Goal: a defect formation energy of 10.7 eV, within 0.4 eV, among 13 vanadium vacancies. One candidate per run, calculated with PBE in VASP 6.6.1.

Earlier calculations give the maximum shift of a host atom of each candidate:

| candidate | crystal structure | defect | max. shift of a host atom (Å) |
|---|---|---|---|
| TiVC2 | R-3m | V vacancy, cell of 27 atoms | 0.069 |
| V4GeS8 | F-43m | V vacancy, cell of 25 atoms | 0.123 |
| VN | P6_3/mmc | V vacancy (site 1 of 2), cell of 31 atoms | 0.165 |
| ScVSi2S2 | P4mm | V vacancy, cell of 23 atoms | 0.120 |
| VNiSi | half-Heusler | V vacancy, cell of 23 atoms | 0.066 |
| Li2VAlO4 | P2/m | V vacancy, cell of 31 atoms | 0.187 |
| V2O5 | Pnma | V vacancy (5-fold site), cell of 27 atoms | 1.557 |
| Mg2VBiO6 | Pnma | V vacancy, cell of 39 atoms | 1.362 |
| NbVO5 | Cc | V vacancy, cell of 27 atoms | 1.345 |
| Ta2VC3 | P-3m1 | V vacancy, cell of 23 atoms | 0.100 |
| MgV2O6 | C2/m | V vacancy, cell of 26 atoms | 1.047 |
| ScV4N5 | P4/mmm | V vacancy, cell of 29 atoms | 0.197 |
| BaNb2V2O11 | R-3m | V vacancy, cell of 31 atoms | 0.504 |

The choice is guided by earlier results for vanadium vacancies: a larger maximum shift of a host atom there mostly comes with a higher defect formation energy. Run 1: the V vacancy in Li2VAlO4, giving 2.2 eV. Next, with a larger maximum shift of a host atom: the V vacancy in NbVO5 (1.345 Å), giving 10.5 eV. This crystal is the match, found after two runs.